## Search for a target band gap among crystals that contain sulfur

This section looks for a band gap of 0.61 eV, to within 0.04 eV, among 12 crystals that contain sulfur. The band gap of each candidate is computed separately with PBEsol in GPAW 26.7.0.

The table below lists the formation energy of each candidate from earlier calculations.

| candidate | formation energy (eV/atom) |
|---|---|
| Sn5Se3S2 (C2/m) | −0.45 |
| KCrSbAsS7 (P1) | −0.38 |
| La8TeSe2SO8 (C2/m) | −3.08 |
| Sr2ZrSnS6 (P-3m1) | −1.36 |
| NaNiS2 (C2/c) | −0.55 |
| MnPdS2 (Pmm2) | −0.34 |
| Cd2SeS (Pmc2_1) | −0.60 |
| CaHfS3 (P3m1) | −1.63 |
| Cd4Te2SeS (Amm2) | −0.46 |
| MgAg2SnS4 (I-4) | −0.56 |
| MgSn3S4 (Pm-3m) | −0.65 |
| NaSr2TaS6 (Fm-3m) | −1.10 |

Earlier results for crystals that contain sulfur show that those with a higher formation energy mostly have a smaller band gap. This trend guides the choice of candidates.

1. The search begins with Sn5Se3S2. Its band gap is 0.00 eV.
2. The result falls short of the target. The next candidate therefore has a lower formation energy: NaSr2TaS6 (−1.10 eV/atom), which gives 0.00 eV.
3. The value is too low, so we turn to CaHfS3, whose formation energy is lower at −1.63 eV/atom. Its result is 1.09 eV.
4. Joining the last two results by a straight line gives about −1.40 eV/atom as the formation energy for the target. Sr2ZrSnS6, with −1.36 eV/atom, is nearest among those left and gives 0.54 eV.

After four runs, the search was closed without finding the sought crystal. The results indicate that a match requires formation energy from −1.63 eV/atom to −1.36 eV/atom. None of the candidates not yet computed lies within these bounds. The best result was 0.54 eV, obtained for Sr2ZrSnS6.